## Screening crystals of space group Immm by formation energy

Among 15 crystals of space group Immm, we look for one with a formation energy of −1.10 eV/atom, to within 0.10 eV/atom. Each candidate is calculated in turn, with r2SCAN in VASP 6.6.1.

From earlier calculations we already know the mean nearest-neighbour distance of each candidate:

```
candidate   mean nearest-neighbour distance (Å)
Sr2CuO3                                    2.14
Mg3Cd2O5                                   2.13
TaNbO5                                     1.93
GaIn2Te2Se                                 2.92
Ge3Se2S                                    2.75
Sn3Se2S                                    2.94
Pb3Se2S                                    3.02
CoNi2Si6                                   2.30
NbV2SnO8                                   1.97
W3SiO8                                     1.86
CoPt2Si6                                   2.34
Co3Ni2Si10                                 2.28
Ni2Mo                                      2.53
RbO                                        2.17
AlW3                                       2.68
```

For crystals of space group Immm, earlier results suggest a simple rule: a larger mean nearest-neighbour distance mostly means a higher formation energy. We follow it here.

1. The first candidate, Sr2CuO3, comes out at −2.34 eV/atom.
2. That is too low, so next we take a crystal with a larger mean nearest-neighbour distance: Ni2Mo, whose mean nearest-neighbour distance is 2.53 Å. It gives −0.04 eV/atom.
3. By a linear estimate, the target should sit at a mean nearest-neighbour distance near 2.35 Å. So we try CoPt2Si6, whose mean nearest-neighbour distance of 2.34 Å is closest, and obtain −0.45 eV/atom.
4. That is too high, so next we take a crystal with a smaller mean nearest-neighbour distance: Co3Ni2Si10, whose mean nearest-neighbour distance is 2.28 Å. It gives −0.43 eV/atom.
5. The rule of thumb fails for Co3Ni2Si10, whose result moves away from the target. The mean nearest-neighbour distance is not everything, so the search goes on. Since the result is above the target, we pick RbO, with a smaller mean nearest-neighbour distance of 2.17 Å. Result: −1.17 eV/atom.

That is within the tolerance, so the search is over.